Looking among 13 crystals that contain tin for a volume per atom of 19.80 Å³ within 0.60 Å³. Volume per atom is calculated for one candidate at a time, with PBE+D3 in CP2K. Mean atomic mass, already known, for each candidate:

| candidate | structure | mean atomic mass (u) |
|---|---|---|
| GeSn2C | R3m | 80.52 |
| MgZnSn2O6 | R3 | 42.31 |
| ZnSnSeC | I2_12_12_1 | 68.77 |
| Sn4Te2Se5S | P3m1 | 96.41 |
| SnO2 | Pa-3 | 50.24 |
| CuAg2Sn | Pmn2_1 | 99.50 |
| ZnCdSn2O6 | R3 | 51.12 |
| ZnSnO2 | P4mm | 54.02 |
| SnSiO4 | Cmmm | 35.13 |
| Si5Sn2C | Cmm2 | 48.73 |
| CuSnO2 | P4mm | 53.56 |
| GeSn | R3m | 95.67 |
| SnO2 | P6_3mc | 50.24 |

Earlier results for crystals that contain tin show that those with a higher mean atomic mass mostly have a larger volume per atom. This guides the choice. Start with ZnCdSn2O6. Its volume per atom is 12.70 Å³. The value lies below the target, and a candidate with a higher mean atomic mass is taken: ZnSnSeC (68.77 u), which gives 19.73 Å³. This crystal meets the target of 19.80 Å³ within tolerance. Search ends.